This search looks for the share of Mo replaced by Ag giving MoP2 (Cmc2_1) a density of states near the Fermi level of 0.328 states/eV per atom, with a tolerance of 0.007 states/eV per atom. Each run is a TPSS calculation in VASP. These runs used structures relaxed previously with r2SCAN. Runs can only be done at 0, 8.33, 12.5 and 25 %. Nothing in between is available.

The first run, at 8.33 %, gives 0.236 states/eV per atom.

That is too low, and one run does not show which way to go, so a second run is made at 0 %. It gives 0.183 states/eV per atom.

Drawing a straight line through the last two points puts the target near 22.8 %. We run the nearest available setting, 25 %, and get 0.325 states/eV per atom.

That is near enough to 0.328 states/eV per atom. Search finished after three runs.